**Computational screening of crystals that contain aluminium by Young's modulus**

Using VASP 6.6.1 with PBEsol, Young's modulus is calculated candidate by candidate to find which of 16 crystals that contain aluminium reaches 117.2 GPa within 7.0 GPa. For each candidate, the formation energy from earlier calculations is shown below.

| candidate | structure | formation energy (eV/atom) |
|---|---|---|
| BaAlSn | P-6m2 | −0.4955 |
| Al4As3P | P3m1 | −0.4591 |
| Al2GaBi2P | Imm2 | −0.0433 |
| Al3GaSb4 | Amm2 | −0.1094 |
| Al5CoNi4 | P4/mmm | −0.6681 |
| Al2InSbP2 | I-4m2 | −0.2545 |
| Al5Ni | C2/m | −0.1491 |
| Al6AsP5 | Cm | −0.5488 |
| Li2Al3AgTe6 | P31m | −0.4602 |
| Al8As5P3 | Pm | −0.4801 |
| Al3NiRu2 | P-3m1 | −0.7078 |
| VAl | Cmmm | −0.2158 |
| Sc2AlNi3 | P-3m1 | −0.5654 |
| AlNi | Pmmn | −0.6164 |
| Al2CuAgSe4 | I-4 | −0.5820 |
| AlInCO | P6_3mc | −0.6676 |

The choice of candidates relies on a trend from earlier results for crystals that contain aluminium: a higher formation energy mostly goes with a lower Young's modulus.

We begin with Sc2AlNi3, obtaining 141.8 GPa.

Since the value is too high, BaAlSn is tried next, having a higher formation energy of −0.4955 eV/atom. It yields 72.6 GPa.

Linear estimation from the latest pair suggests a formation energy near −0.5406 eV/atom, so Al6AsP5 (−0.5488 eV/atom) is next, yielding 113.9 GPa.

Matching the target of 117.2 GPa, this crystal is the one sought, found after three runs.